Searching crystals of space group I4/m that contain oxygen for a target density

The aim is to find, among 12 crystals of space group I4/m that contain oxygen, one whose density comes to 8.936 g/cm³, within 0.100 g/cm³. I ran PBEsol in VASP for one candidate at a time. For all candidates the mean atomic mass was known beforehand, as listed here.

| candidate | mean atomic mass (u) |
|---|---|
| NiO2 | 30 |
| HfGeO3 | 60 |
| MnHO2 | 22 |
| Ba2CaMoO6 | 51 |
| Sr2TaInO6 | 57 |
| RbRu4O8 | 48 |
| Sr2HfTiO6 | 50 |
| La2InRuO6 | 59 |
| ZrRuPb2O6 | 70 |
| Sr2TiRuO6 | 42 |
| Sr2ZrRuO6 | 46 |
| Sr2HfRuO6 | 55 |

Earlier results show that, among crystals of space group I4/m that contain oxygen, a higher mean atomic mass mostly goes with a higher density. This guided which candidate I tried next. I calculated Sr2HfTiO6 first. The result was 6.551 g/cm³. The result was below the target, so the next run was ZrRuPb2O6, with its higher mean atomic mass of 70 u. It gave 8.976 g/cm³. The value is close enough to 8.936 g/cm³, so this crystal is the one I wanted, found after two runs.